Find the share of F replaced by Cl for which the mean nearest-neighbour distance of CsF (rock salt) equals 3.4378 Å, within 0.0200 Å. The calculations use PBEsol and run in VASP. Only the following settings can be computed: 0, 25, 50, 75 and 100 %.

The first setting is 75 %. The value there is 3.3733 Å. Too low. With one point we cannot tell which way to move. So we try 50 %. The result is 3.2761 Å.

A linear estimate from the last two runs gives about 92 %. The nearest available setting is 100 %. There we get 3.4508 Å. The target of 3.4378 Å is reached within the tolerance. The search ends after three runs.